We look for the strain along [11-20] under uniaxial stress that gives TiMoN2 (P-6) a volume per atom of 10.56 Å³, within 0.01 Å³. Each run is a PET-OMat-S calculation in UPET. Runs were possible at a fixed set of settings only. These were -1, 0, +1 and +2 %.

A first calculation at 0 % gives 10.60 Å³. It is known that stretching a crystal usually gives it more volume. With the value too high, the search turns to -1 %. The result there is 10.56 Å³. The value is within the tolerance. No further runs are needed.